A crystal with a chosen maximum zone-centre phonon frequency without LO shift among crystals that contain lead

We look for a crystal among 9 crystals that contain lead with a maximum zone-centre phonon frequency without LO shift of 1007 cm⁻¹. A result within 20 cm⁻¹ counts. Each candidate is calculated on its own with SevenNet-0 in SevenNet. We already have the mean nearest-neighbour distance for each candidate from earlier calculations. Here they are.

| candidate | structure | mean nearest-neighbour distance (Å) |
|---|---|---|
| BaTi3Pb2O9 | Cmmm | 2.155 |
| HfSnPb2O6 | R3m | 2.140 |
| ScTaPb2O6 | P4/mmm | 2.162 |
| Zr3SnPb2O9 | P-3m1 | 2.219 |
| Ti2SiPbO8 | P3m1 | 1.756 |
| Sc2HfPbO6 | P4/mmm | 2.151 |
| SrPb2F6 | I4/mmm | 2.361 |
| HgPbTeSe | R3m | 2.851 |
| SrAl2PbO6 | R32 | 2.012 |

The choice was guided by earlier results for crystals that contain lead. In that group, those with a larger mean nearest-neighbour distance mostly have a lower maximum zone-centre phonon frequency without LO shift. Our first candidate is HfSnPb2O6, with a calculated maximum zone-centre phonon frequency without LO shift of 751 cm⁻¹. The value is too low, so the next crystal needs a smaller mean nearest-neighbour distance. We try Ti2SiPbO8 (1.756 Å) and get 1018 cm⁻¹. This is within the tolerance of the target. So this is the crystal we were looking for.